### Crystals of three elements screened by volume per atom

One candidate at a time, PBEsol calculations in VASP 6.6.1 give the volume per atom of 8 crystals of three elements until one reaches 22.9 Å³, within 0.5 Å³.

Known in advance, the mean atomic mass of each candidate is listed below:

```
candidate         structure  mean atomic mass (u)
GaCo3Cu4               P3m1                 62.59
CsMoF3     cubic perovskite                 57.17
B3PN2                  Imm2                 15.24
HfV2C3                P-3m1                 52.73
AlInO2             P6_3/mmc                 43.45
W2Si3Ge                  Cm                 87.43
MgZn3Se4                 Pm                 67.04
Ga3AlAs4               P3m1                 66.98
```

The choice rests on earlier results for crystals of three elements. There, the volume per atom is mostly larger where the mean atomic mass is higher.

B3PN2 comes first, with a volume per atom of 7.6 Å³. To bring the value up, the next candidate has a higher mean atomic mass: MgZn3Se4 (67.04 u). It returns 23.4 Å³. Done in two runs: this crystal is the one that was looked for.